At which biaxial strain in the (001) plane does the volume per atom of TiTaW2Mo4 (P4/mmm) equal 15.940 Å³, within 0.020 Å³? The question is answered by PBEsol calculations in VASP 6.6.1. Runs are restricted to the settings 0, +0.75, +1.5 and +2.25 %.

The initial run is made at 0 % and gives 15.626 Å³.

At this stage the result was too low. It is known that stretching a crystal usually gives it more volume. Accordingly, the search moved to +1.5 %, where the calculated value was 15.932 Å³.

As this is within the tolerance of the target value, no further runs were made. The search required two runs.